Searching crystals with the antifluorite structure for a target transverse speed of sound

The task is to find which of 11 crystals with the antifluorite structure has a transverse speed of sound of 2.436 km/s, to within 0.200 km/s. We work through the candidates one by one. The calculations use HSE06 in the unnamed plane-wave code.

Below is the mean nearest-neighbour distance of each candidate. These numbers are from earlier calculations.

| candidate | mean nearest-neighbour distance (Å) |
|---|---|
| Be2C | 1.865 |
| In2Rh | 2.736 |
| Zn2Si | 2.558 |
| Cd2Si | 2.789 |
| In2Pd | 2.772 |
| Zn2Ge | 2.608 |
| K2O | 2.769 |
| Zn2Sn | 2.777 |
| Mg2C | 2.344 |
| Al2Co | 2.421 |
| Rb2O | 2.933 |

Among crystals with the antifluorite structure, a larger mean nearest-neighbour distance mostly goes with a lower transverse speed of sound. This is known from earlier results. It guided my choice.

1. We start with Rb2O. The result is 1.522 km/s.
2. The result is below the target. The next candidate should have a smaller mean nearest-neighbour distance. We choose Cd2Si, at 2.789 Å. It gives 1.956 km/s.
3. Fitting a straight line to the last two results, we expect the target at a mean nearest-neighbour distance of about 2.630 Å. The best match left is Zn2Ge, with 2.608 Å. This gives 2.062 km/s.
4. A linear estimate from the last two results gives a mean nearest-neighbour distance of about 1.969 Å. Be2C is the closest of the remaining candidates, with 1.865 Å. It gives 9.965 km/s.
5. The last two results give a linear estimate of about 2.573 Å for the mean nearest-neighbour distance. Among those left, Zn2Si is nearest, at 2.558 Å. It gives 2.575 km/s.

That matches the target of 2.436 km/s within the tolerance. The search ends with this crystal.